Among 13 crystals that contain nickel, one with a maximum atomic spin moment of 3.43 μB is sought. The tolerance is 0.07 μB. Calculations run one by one with Quantum ESPRESSO 7.5 and WC. Before these calculations, all structures were relaxed with PBEsol.

Earlier calculations give the density of states near the Fermi level of each candidate. The table lists these values.

```
candidate   structure  DOS within 0.2 eV of the Fermi level (states/eV per atom)
FeNiPt           Imm2                                                        0.8
Fe2NiPt          Cmmm                                                        0.6
MnNi3      Cu3Au type                                                        1.0
CoNi3            C2/m                                                        1.2
MnNi2Sb       Heusler                                                        0.6
Co2NiRu        P4/mmm                                                        1.4
Fe4CoNi3       I4/mmm                                                        0.8
CoNi2        fluorite                                                        1.7
Co2NiIr        P4/mmm                                                        1.4
Co2NiRh        P4/mmm                                                        1.3
CoNi3          P4/mmm                                                        1.5
CoNi2Cu2         R-3m                                                        1.0
Ni3Pt            Cmmm                                                        1.6
```

Among crystals that contain nickel, a higher density of states near the Fermi level mostly goes with a smaller maximum atomic spin moment. This rule comes from earlier results. It is used to pick the next candidate.

The calculation for Co2NiRu comes first. Its maximum atomic spin moment is 1.28 μB.

The value is too low. The search moves to a lower density of states near the Fermi level. For MnNi2Sb, with 0.6 states/eV per atom, the result is 3.46 μB.

This crystal is the one that was looked for.